Tuning the uniaxial stress of AlBiO3 (R3c) by strain along [0001] under uniaxial stress

At which strain along [0001] under uniaxial stress does AlBiO3 (R3c) reach a uniaxial stress of 4.87 GPa, within 0.50 GPa? We determine this by PBEsol calculations with Quantum ESPRESSO 7.5. For this question, only the settings -2.4, -1.2, +1.2 and +2.4 % are open to us in the runs.

We begin with -2.4 %, which yields -5.56 GPa. Known from physics: more stretching needs more tensile stress. With the current value too low, the search moves to +1.2 % and obtains 2.63 GPa.

A straight line through the last two runs reaches the target at about +2.2 %. The nearest available setting is +2.4 %, which gives 5.14 GPa. Since this value is within the tolerance, we stop here, after three runs.